**Identifying a crystal with a given density of states near the Fermi level among crystals that contain boron**

Using r2SCAN in VASP 6.6.1, we calculated the density of states near the Fermi level for one candidate at a time in order to find which of 9 crystals that contain boron reaches 0.344 states/eV per atom within 0.009 states/eV per atom. The crystal structures used in these calculations had previously been relaxed with r2SCAN+rVV10. Below, the candidates are listed together with their previously known mean atomic mass.

```
candidate       mean atomic mass (u)
InBPN (Pmm2)                      43
BSbAsP (R3m)                      60
GaBSb2 (Aem2)                     81
AlBSbN (Cm)                       43
GaBSbAs (R3m)                     69
AlBAsN (Cm)                       32
InB2Sb3 (Fmm2)                    84
AlBPN (Cm)                        21
GaBBiAs (R3m)                     91
```

In previous work on crystals that contain boron, crystals with a higher mean atomic mass were found for the most part to have a higher density of states near the Fermi level. This observation informed the order in which candidates were examined.

1. For the first candidate, GaBSbAs, the calculation gave 0.333 states/eV per atom.
2. To raise the value, a candidate with a higher mean atomic mass was selected. InB2Sb3, with 84 u, gave 0.146 states/eV per atom.
3. InB2Sb3 did not follow the expected trend and moved the result away from the target. Since the mean atomic mass evidently does not account for everything, further candidates were calculated. With the result below the target, the search moved to GaBBiAs, whose mean atomic mass is higher at 91 u, and obtained 0.350 states/eV per atom.

The search therefore converged on GaBBiAs, which gave 0.350 states/eV per atom, after three runs.